At which biaxial strain in the (110) plane does the minimum direct gap of TiO2 (P4_2/mnm) come to 2.119 eV, within 0.007 eV? This is answered with calculations using TPSS in Quantum ESPRESSO. The crystal structures had been relaxed with LDA before these calculations. At settings other than -3, -1.5, 0, +1.5 and +3 %, no runs could be done.

At 0 %, the first calculation gives 2.158 eV.

Because the value is too high and one run gives no direction, a second calculation is done at +3 %. The result is 2.085 eV.

A linear estimate based on the last two runs points to about +1.6 %. We therefore run at +1.5 %, the closest available setting, and obtain 2.121 eV.

The difference from the target is within the tolerance, and the search was complete after three runs.